The target is a lattice parameter c of 9.20 Å for TiVO4 (I-4m2), with a tolerance of 0.04 Å. We vary the pressure and compute each setting with PBEsol in VASP. The setup permits runs at 0, 4, 8, 12 and 16 GPa. No intermediate or further settings enter the calculation.

At 12 GPa, the first calculation yields 8.75 Å.

So far the value is too low. We know that pressure usually shortens the lattice parameters. The next run therefore uses 4 GPa and returns 9.17 Å.

That meets the tolerance, so no further run is needed.